At which biaxial strain in the (0001) plane does the volume per atom of Zn2SeS (P3m1) reach 21.82 Å³, within 0.03 Å³? Calculations with Stillinger-Weber in LAMMPS answer this. The available settings are -0.8, 0, +0.8 and +1.6 %. No others can be used.

A first run at 0 % gives 21.42 Å³. The value so far is too low. It is known that stretching a crystal usually gives it more volume. The next run therefore used +0.8 % and gave 21.63 Å³.

A straight line through the last two runs reaches the target at about +1.52 %. The nearest available setting is +1.6 %. It gives 21.84 Å³. This is close enough to the target of 21.82 Å³. The search stops here.